# Screening crystals of space group Pmmm that contain boron by lattice parameter b

Here 10 crystals of space group Pmmm that contain boron are searched for a lattice parameter b of 3.2795 Å, within 0.0100 Å, with one candidate at a time calculated by PBE in GPAW. Each candidate's mean atomic mass is known beforehand and appears in the table below.

```
candidate	mean atomic mass (u)
TaAlB4	41.86
ScTaB4	44.86
InGeB4	38.45
ScNbB4	30.18
NbAlB4	27.19
ZrAlB4	26.91
VMnB4	24.85
ScCrB4	23.37
VAlB4	20.19
ScVB4	23.19
```

For crystals of space group Pmmm that contain boron, earlier results indicate that the lattice parameter b is mostly larger where the mean atomic mass is higher. The search uses this as a guide. The search starts with ZrAlB4, which gives 3.4192 Å. Too high a result calls for a lower mean atomic mass, and ScVB4, with 23.19 u, gives 3.2772 Å. Since this is within the tolerance of the target value, this crystal is the one that was looked for, found after two runs.